Dependence of the bulk modulus of Cu (fcc) on share of Cu replaced by Co

The question was at which share of Cu replaced by Co the bulk modulus of Cu (fcc) comes to 141.3 GPa, within 3.0 GPa. We answered it with PBE calculations in VASP. Calculations are available only at 0, 25, 50, 75 and 100 %.

The initial run at 25 % resulted in 148.0 GPa. The value was too high, but one run cannot show the direction. We therefore ran a second calculation at 50 % and obtained 165.6 GPa. Reversing the direction, we ran next at 0 %, which gave 139.6 GPa. This lies within the tolerance of the target value. No further runs are needed.

The runs described in this section are listed below in the order of execution.

```
share replaced (%)	bulk modulus (GPa)
25	148.0
50	165.6
0	139.6
```